A target effective electron mass among crystals that contain aluminium

The question is which of 11 crystals that contain aluminium has an effective electron mass of 0.15 mₑ, within 0.02 mₑ. The effective electron mass is calculated with mBJ in VASP, one candidate at a time. Geometries were taken from an r2SCAN relaxation done beforehand. Each candidate has a known band gap from previous calculations. The table shows these values.

```
candidate,structure,band gap (eV)
K2NaAlF6,Fm-3m,11.16
Sc4AlGaIn2N8,Fmm2,2.28
AlAgTeS,C2,1.95
Al3Sb2As,Imm2,1.64
Sc2AlIn2N5,C2/m,2.41
AlGa2As3,Cm,1.72
Sc3Al2InN6,Amm2,2.56
Sc2AlInO6,P-6m2,4.27
ScAlGa2O6,Cm,5.07
Al2GaInSb4,P-42m,0.91
AlInO3,R3c,4.27
```

The choice of candidate relies on earlier results for crystals that contain aluminium. In those results, the effective electron mass is mostly larger where the band gap is larger.

First, Sc2AlInO6 is calculated. It gives 0.72 mₑ.

The last result is too high. A smaller band gap should help, so Al2GaInSb4 (0.91 eV) is calculated. It gives 0.16 mₑ.

This crystal is the one that was searched for.